Target: an ionisation energy of 6.799 eV for SnS2 (CdI2 type), within 0.006 eV. Variable: number of layers. Method: optB86b-vdW in VASP. The crystal structures were relaxed beforehand with PBE+D3(BJ). The settings at which a run can be performed are 1, 2, 3 and 4 layers, and no intermediate values are available.

The search starts at 4 layers, which gives 6.750 eV. Because the starting setting lies at the edge of the range and its result is too low, the remaining settings all lie on one side. Of these, 2 layers is run next and yields 6.849 eV. The runs at 2 layers and 4 layers lie on either side of the target. A run at 3 layers, between them, yields 6.796 eV. This is within the tolerance of the target, and the search stops after three runs.

All runs are collected in the following table in chronological order.

```
layers  ionisation energy (eV)
4                        6.750
2                        6.849
3                        6.796
```